Consider CoPtO2 (R-3m). Calculations with r2SCAN in the unnamed plane-wave code are used to find the strain along [1-100] under uniaxial stress at which its density equals 11.772 g/cm³, to within 0.008 g/cm³. Only the settings -3, -2, -1 and 0 % are open to calculation, so the search proceeds over this list alone.

We begin at 0 % and obtain 11.609 g/cm³.

So far the value is too low. Since stretching a crystal usually lowers its density, the next setting should lie on the side that corrects this, and we therefore try -1 %, which gives 11.664 g/cm³.

From a linear estimate through the last two runs, the target should lie near -3.0 %. The closest setting on offer is -3 %, which gives 11.771 g/cm³.

Since this is close enough to the target of 11.772 g/cm³, no further runs are needed.